Al2Ir (antifluorite): the strain along [111] under uniaxial stress required for a prescribed uniaxial stress

Calculations at the LDA level in SIESTA were used to locate the strain along [111] under uniaxial stress at which Al2Ir (antifluorite) attains a uniaxial stress of -1.932 GPa, to within 0.300 GPa. Runs can be carried out only at -2, -1, +1 and +2 %, with no intermediate settings.

A first calculation at +2 % gives a value of 2.723 GPa. With the current value too high, the choice of the next setting follows from the fact that more stretching needs more tensile stress. Accordingly, +1 % is calculated next and yields 1.349 GPa. The linear estimate based on the last two runs is about -1.4 %, and the closest setting that can be used, -1 %, gives -1.403 GPa. The value approaches the target but does not yet reach it. Going further, to -2 %, gives -2.898 GPa. No available setting reproduces -1.932 GPa within the tolerance. The results for the neighbouring settings -2 % and -1 % enclose the target, and the one for -1 %, -1.403 GPa, comes closest. Interpolating linearly between them places the target at about -1.4 %.